Which of 9 crystals of space group R3m has an effective hole mass of 0.41 mₑ, within 0.01 mₑ? To answer this, candidates are calculated one after another using PBEsol in SIESTA.

The band gap of each candidate is known from earlier calculations and is listed below.

```
candidate    band gap (eV)
YSc2In2N5              1.2
B5SbAs4                0.8
B5As4P                 1.1
Si3SnO8                3.0
Cd4HgS5                0.7
ZnCd3Se2S2             0.7
Mg4TeSeS2              1.3
Mg2Zn5CdSe8            1.1
Ga5In2P7               1.1
```

Earlier results for crystals of space group R3m show that those with a larger band gap mostly have a larger effective hole mass, and this guides the choice of candidates.

Starting with Si3SnO8 gives an effective hole mass of 1.98 mₑ.

This is too high, so a crystal with a smaller band gap comes next: B5As4P, whose band gap is 1.1 eV. It gives 0.24 mₑ.

Linear estimate from the last two results: band gap about 1.3 eV. Closest remaining candidate: Mg4TeSeS2, at 1.3 eV. Result: 0.46 mₑ.

A straight line through the two most recent results gives an estimated band gap of 1.3 eV for the target. YSc2In2N5, whose band gap of 1.2 eV is the nearest available, gives 0.41 mₑ.

That matches the target of 0.41 mₑ to within tolerance, so this crystal is the one sought, found after four runs.